Finding the pressure at which LuAl2BiO6 (Fm-3m) reaches a given minimum direct gap

The minimum direct gap of LuAl2BiO6 (Fm-3m) depends on the pressure. We seek the setting that gives 2.75 eV, within 0.01 eV, using calculations with PBE+D3(BJ) in Quantum ESPRESSO 7.5. Only the settings 0, 3, 6 and 9 GPa may be used for runs. Intermediate values are not accessible.

The first run, at 0 GPa, gives 2.56 eV. The first run was placed at one end of the range of settings, and its result came out too low. Only settings on one side are left to try, so the search moves to 3 GPa, which gives 2.63 eV. Drawing a straight line through the two most recent points, we expect the target at roughly 8.1 GPa. The closest setting we can use is 9 GPa. It gives 2.75 eV. With 2.75 eV at 9 GPa, the target is met. The search required three runs.